We looked for the strain along [0001] under uniaxial stress at which the band gap of Pb2SeS (R-3m) comes to 0.25 eV, give or take 0.02 eV. All runs were done with PBE in VASP. Keep in mind that results exist only at 0, +1.5, +3 and +4.5 %.

We start at +4.5 %, which gives 0.15 eV.

At the end of the range, the first run gave a value that is too low. That leaves settings on one side only. Next is +3 %, which gives 0.25 eV. That counts as a match for the target, and the search ends here after two runs.